Finding the share of Ti replaced by Zr at which TiO2 (I4_1/amd) reaches a wanted lattice parameter c

At which share of Ti replaced by Zr does the lattice parameter c of TiO2 (I4_1/amd) reach 10.6623 Å, within 0.0500 Å? We answer this with PBEsol calculations in VASP. Runs can be performed at 0, 25, 50, 75 and 100 %, but not at any intermediate setting.

We start at 0 %, which gives 9.5631 Å. A value that is too low at an end setting leaves only one direction open. Moving that way, we try 50 % next and find 10.1454 Å. The last two runs suggest, on a straight line, a setting of about 94 %. We use 100 % and get 10.6611 Å. That result meets the target of 10.6623 Å within the tolerance, and we stop after three runs.